A target minimum direct gap of 4.417 eV for Hf2SiSnO8 (Cmm2), within 0.030 eV, is approached by varying the biaxial strain in the (010) plane, with each run computed using mBJ in VASP 6.6.1. The crystal structures were not relaxed in these calculations but taken from a prior relaxation with PBE. Runs could be performed at -1.5, -0.75, 0, +0.75 and +1.5 % only.

The search is started at 0 %, where 4.289 eV is obtained. This falls short of the target, and with only one run available the direction of change is unknown. A run at +1.5 % gives 4.010 eV. A linear estimate from the last two runs places the target near −0.69 %, so the closest available setting, −0.75 %, is used next and yields 4.426 eV. This result is within the tolerance, so the search was concluded.

The calculations described above are collected below, ordered as they were performed.

```
strain (%),minimum direct gap (eV)
0,4.289
1.5,4.010
-0.75,4.426
```